The share of As replaced by Sb at which the lattice parameter a of Al4GaAs3P2 (Imm2) equals 4.12 Å, to within 0.01 Å, is found by calculations in VASP with HSE06. Admissible settings: 0, 16.7, 66.7, 83.3 and 100 %. No intermediate values can be computed.

First run: 0 %, result 3.95 Å. The first run lies at a limit of the range, and its result is too low. Only one direction is left. The run at 66.7 % gives 4.09 Å. A line through the last two points meets the target at about 81 %. The run at 83.3 %, the nearest setting, yields 4.12 Å. This meets the target 4.12 Å within the tolerance. The search ends, having taken three runs.